The question is which of 11 crystals of space group P-3m1 reaches a density of 7.357 g/cm³, within 0.100 g/cm³. We answer it by calculating one candidate after the other with r2SCAN+D3(BJ) in VASP 6.6.1.

The following table gives the mean atomic mass of all candidates, known before the search begins.

```
candidate,mean atomic mass (u)
WTeSe,130.14
HfNbS4,66.61
In4Se3S,91.03
Sn2TeSe3,100.32
Hf2Se3S,104.33
Mo2SeS3,61.18
SnTeSe,108.43
Bi2Se,165.64
VSn3Se8,86.57
Zr3SiS8,46.52
Mo2Se3S,76.81
```

We let earlier results for crystals of space group P-3m1 guide the choice. In those, a higher mean atomic mass mostly came with a higher density.

1. Starting with In4Se3S, we obtain 5.239 g/cm³.
2. Since we are below the target, we choose a crystal with a higher mean atomic mass. SnTeSe, at 108.43 u, gives 6.238 g/cm³.
3. The last two results, joined by a straight line, reach the target at a mean atomic mass of roughly 127.92 u. WTeSe, with 130.14 u, is the nearest candidate left, and its result is 9.434 g/cm³.

After three runs, the search ends without a match. Taken together, the results so far and the rule that guided the search place the wanted crystal at a mean atomic mass between 108.43 u and 130.14 u, yet none of the untried candidates falls in that range. The closest result was that of SnTeSe, at 6.238 g/cm³.